This search varies the biaxial strain in the (100) plane for Na3V6N11 (P4bm). The target density is 3.08 g/cm³, within 0.01 g/cm³. Each run is a calculation with r2SCAN in the unnamed code. Calculations can be done at 0, +1.2, +2.4 and +3.6 % and at no other setting.

At 0 %, the first run gives 3.16 g/cm³. The value is too high. We know that stretching a crystal usually lowers its density. So we move to +1.2 %. The result is 3.12 g/cm³.

Drawing a straight line through the last two results points to about +2.4 %. The next run is at +2.4 %, the nearest possible. It gives 3.08 g/cm³. This lies within the tolerance. The search is complete after three runs.

Below is the full list of runs, in the order they were carried out.

| strain (%) | density (g/cm³) |
|---|---|
| 0 | 3.16 |
| 1.2 | 3.12 |
| 2.4 | 3.08 |